For BiSbTe2S (R3m), the goal is a volume per atom of 29.383 Å³, with a tolerance of 0.060 Å³. The setting to vary is the biaxial strain in the (0001) plane, and each run is a PBE+D3(BJ) calculation in VASP. The available runs cover -2.4, -1.2, 0, +1.2 and +2.4 % and nothing in between.

A first run at +2.4 % returns 29.994 Å³.
The value so far is too high. Since stretching a crystal usually gives it more volume, the next setting to try is +1.2 %, which gives 29.717 Å³.
Drawing a straight line through the last two points puts the target near -0.2 %. The closest setting we can use is 0 %, and it yields 29.411 Å³.
This result falls inside the tolerance, and the search stops here.